For Sb2TeSe2 (R3m), we search for the biaxial strain in the (0001) plane that gives a maximum zone-centre phonon frequency without LO shift of 178 cm⁻¹, within 1 cm⁻¹. Each run uses PET-OMat-S+D3(BJ) in UPET. We pick the answer from -2, -1, 0, +1 and +2 %, because those are the only settings we can run.

The first run, at 0 %, gives 191 cm⁻¹. This is too high, and one run does not show which way to go, so we try +2 % next. It gives 178 cm⁻¹. The result falls within the tolerance, and we stop after two runs.